We looked for the share of Al replaced by Zn that brings the lattice parameter c of TaNbAl6 (P4/mmm) to 8.517 Å (tolerance 0.001 Å), calculating with PET-MAD-S 1.6 in UPET. We can carry out calculations at 0, 4.17, 8.33 and 16.67 %, and at no other settings.

A first calculation at 0 % yields 8.519 Å.

Starting from an extreme setting gave a value above the target. That leaves only the settings on one side, and 4.17 % comes next, at 8.517 Å.

That falls within the tolerance, which ends the search after two runs.